Which of 12 crystals of four elements has an estimated Vickers hardness of 5.86 GPa, within 0.20 GPa? The estimated Vickers hardness is calculated with PBEsol in the unnamed plane-wave code, one candidate at a time.

For each candidate, the volume per atom is known from earlier calculations:

```json
[
  {"candidate": "Al2GaB2As5 (Imm2)", "volume per atom (Å³)": 18.8},
  {"candidate": "Al5Ga3As4P4 (Cm)", "volume per atom (Å³)": 22.0},
  {"candidate": "Al3GaInP5 (R3m)", "volume per atom (Å³)": 21.3},
  {"candidate": "Ga2InAsN2 (P3m1)", "volume per atom (Å³)": 16.2},
  {"candidate": "Al2Ga2Sb3As (Cm)", "volume per atom (Å³)": 27.2},
  {"candidate": "Al2InAs2P (I-4m2)", "volume per atom (Å³)": 23.6},
  {"candidate": "GaIn3SbP3 (R3m)", "volume per atom (Å³)": 26.1},
  {"candidate": "B3SbAsP (Cm)", "volume per atom (Å³)": 14.1},
  {"candidate": "Al2Ga2InAs5 (Imm2)", "volume per atom (Å³)": 23.8},
  {"candidate": "In5SbAs3P (R3m)", "volume per atom (Å³)": 28.9},
  {"candidate": "Ga5AsP3N (R3m)", "volume per atom (Å³)": 18.8},
  {"candidate": "Al10GaInAs12 (Amm2)", "volume per atom (Å³)": 23.2}
]
```

Among crystals of four elements, a larger volume per atom has mostly gone with a lower estimated Vickers hardness in earlier results. The choice of the next candidate relies on this, within crystals of four elements only. Starting with In5SbAs3P, the calculated estimated Vickers hardness is 3.71 GPa. The result falls short of the target. Next is GaIn3SbP3, whose volume per atom is smaller at 26.1 Å³, and it gives 4.56 GPa. The last two results, joined by a straight line, point to a volume per atom of about 21.8 Å³. Of the remaining crystals, Al5Ga3As4P4 (22.0 Å³) is nearest, with 6.18 GPa. Drawing a straight line through the last two results gives a volume per atom near 22.8 Å³. Al10GaInAs12, with 23.2 Å³, is the closest left and gives 5.83 GPa. This crystal is the one that was looked for. No further candidates are checked.